We look for the biaxial strain in the (100) plane that brings the volume per atom of Pt5RuSiGe2 (Pm) to 15.57 Å³. A deviation of 0.02 Å³ is allowed. The method is PET-OMat-S, in UPET 0.3.1. Runs are possible only at -2, -1, 0, +1 and +2 %.

First run: 0 %. Result: 15.49 Å³. So far the value is too low. Since stretching a crystal usually gives it more volume, we move to +2 %. The result is 15.65 Å³. From the last two runs, a straight line puts the target at about +1.0 %. The nearest setting is +1 %. There we get 15.58 Å³. The value lies within the tolerance, so we stop.